We search 12 crystals that contain tin for one with a band gap of 0.6 eV to within 0.1 eV. Candidates are calculated one after another using r2SCAN in VASP. For all candidates, the mean atomic mass is known in advance, as given in the following table.

\begin{tabular}{lrr}
\hline
candidate & structure & mean atomic mass (u) \\
\hline
GeSn3Pb4 & P2 & 157.2 \\
Sn2Te5 & C2/m & 125.1 \\
Ag2HgSnS4 & Ama2 & 82.9 \\
Sn4TeSeS6 & C2 & 72.8 \\
NaInSnO4 & Pmc2\_1 & 45.8 \\
Hf4GeSn3 & P-43m & 142.8 \\
BaTi2SnO6 & P4/mmm & 44.8 \\
SrZr2SnO6 & Cmmm & 48.5 \\
ZnCuAgSnSe4 & P1 & 83.9 \\
Si13Sn & R3 & 34.6 \\
CuAgHgSnTe4 & C2 & 125.1 \\
SiGeSn2 & C2/m & 84.5 \\
\hline
\end{tabular}

Earlier results for crystals that contain tin show that those with a higher mean atomic mass mostly have a smaller band gap. This tendency guides the choice among the candidates.

For GeSn3Pb4, the first candidate, the band gap comes out as 0.0 eV. Since the result is too low, the next candidate should have a lower mean atomic mass. We choose Sn2Te5, with 125.1 u, and obtain 0.5 eV. This value agrees with the target of 0.6 eV within the tolerance, so this crystal is the one looked for.